## Picking one of the point defects in crystals that contain tantalum by its defect formation energy

The task is to find which of 12 point defects in crystals that contain tantalum has a defect formation energy of 5.346 eV, within 0.200 eV. The defect formation energy is calculated one candidate at a time with r2SCAN in VASP.

The table below lists the maximum shift of a host atom for each candidate, as known from earlier calculations.

\begin{tabular}{lrrr}
\hline
candidate & crystal structure & defect & max. shift of a host atom (Å) \\
\hline
TaN & WC type & Ta vacancy, cell of 35 atoms & 0.2 \\
TiTaCN & P4/mmm & C-on-N antisite, cell of 32 atoms & 0.1 \\
Ta2Nb2AsP3 & Cm & As-on-P antisite (site 2 of 3), cell of 24 atoms & 0.0 \\
TaNb7N8 & Fmm2 & Nb vacancy (site 1 of 4), cell of 31 atoms & 0.1 \\
TaSiC2 & R3m & Si vacancy, cell of 27 atoms & 0.4 \\
Ta3AlC2 & P6\_3/mmc & C-on-Al antisite, cell of 48 atoms & 0.1 \\
TaW2N3 & R32 & N vacancy, cell of 23 atoms & 0.1 \\
TiTaAl12Mo2 & I4/mmm & Ta-on-Mo antisite, cell of 32 atoms & 0.0 \\
TaMoC2 & P-6m2 & H interstitial, cell of 37 atoms & 0.1 \\
TaMoCN & P3m1 & Mo vacancy (site 2 of 2), cell of 31 atoms & 0.1 \\
Li2TaNbO6 & R3 & Nb vacancy, cell of 39 atoms & 0.7 \\
Ba2LaTaCu2O8 & P4/mmm & O vacancy (next to 2 Ta), cell of 27 atoms & 0.5 \\
\hline
\end{tabular}

Earlier results for point defects in crystals that contain tantalum show that those with a larger maximum shift of a host atom mostly have a higher defect formation energy. That gives a sensible way to choose which candidate to try.

1. The first candidate is the Mo vacancy in TaMoCN, and its defect formation energy comes out at 3.429 eV.
2. Since the value falls short, the next candidate is the Ta vacancy in TaN, whose maximum shift of a host atom of 0.2 Å is larger. The result is 3.737 eV.
3. A straight line through the last two results puts the target at a maximum shift of a host atom of about 0.7 Å. Of the crystals left, the Nb vacancy in Li2TaNbO6 comes nearest (0.7 Å), and it gives 18.417 eV.
4. That is too high, so the next candidate should have a smaller maximum shift of a host atom: the Si vacancy in TaSiC2, with a maximum shift of a host atom of 0.4 Å. It gives 3.276 eV.
5. Too low, so the next choice is a crystal whose maximum shift of a host atom is larger. That is the O vacancy in Ba2LaTaCu2O8, at 0.5 Å, and it comes out at 5.510 eV.

This crystal is the answer, since its result is within the tolerance of the target.